Which of 8 crystals of space group P3m1 has an effective hole mass of 0.8 mₑ, to within 0.1 mₑ? To answer this, the effective hole mass is calculated candidate by candidate with PBE, using CP2K. Before these calculations, the crystal structures had been relaxed with LDA.

Earlier calculations provide the band gap for every candidate, and these values are collected in the table below.

| candidate | band gap (eV) |
|---|---|
| Si5SnC6 | 0.74 |
| YScGaN3 | 0.76 |
| LaScO3 | 3.63 |
| AlGaIn4N6 | 0.40 |
| Al4GaInN6 | 1.63 |
| YGaBiN3 | 0.56 |
| LaLuO3 | 4.16 |
| YAlGaN3 | 0.96 |

In earlier results for crystals of space group P3m1, those with a larger band gap have mostly shown a larger effective hole mass too, and the selection of candidates relies on this.

1. The search starts with YAlGaN3, whose effective hole mass is calculated to be 0.6 mₑ.
2. Since the result lies below the target, we turn to a crystal with a larger band gap, namely Al4GaInN6 at 1.63 eV. It gives 0.8 mₑ.

That agrees with the target of 0.8 mₑ closely enough, so this is the crystal in question, and the search stops.